Which pressure gives TiTa5Ru6 (P2/m) a lattice parameter b of 4.3466 Å, within 0.0030 Å? Each run is an r2SCAN calculation in VASP 6.6.1. Calculations can be done at 0, 3, 6 and 12 GPa only.

The first run, at 0 GPa, gives 4.3637 Å. The value so far is too high. Since pressure usually shortens the lattice parameters, the next setting is 3 GPa, which gives 4.3465 Å. Result at 3 GPa: 4.3465 Å, which meets the target.